To find the pressure giving CaS (rock salt) a volume per atom of 21.083 Å³ (tolerance 0.060 Å³), a series of PBEsol calculations was carried out in Quantum ESPRESSO 7.5. Results can only be obtained for 0, 1, 2 and 4 GPa.

The search begins at 0 GPa, which gives 22.326 Å³. At this stage the result is too high. It is known that pressure lowers the volume per atom, so the search moved to 2 GPa, which gave 21.655 Å³. A straight line through the last two runs reaches the target at about 3.7 GPa. The nearest available setting is 4 GPa, which gives 21.079 Å³. As this is within the tolerance around the target, the search ends.

Each calculation mentioned above appears in the following table, ordered as it was run.

```
pressure (GPa)	volume per atom (Å³)
0	22.326
2	21.655
4	21.079
```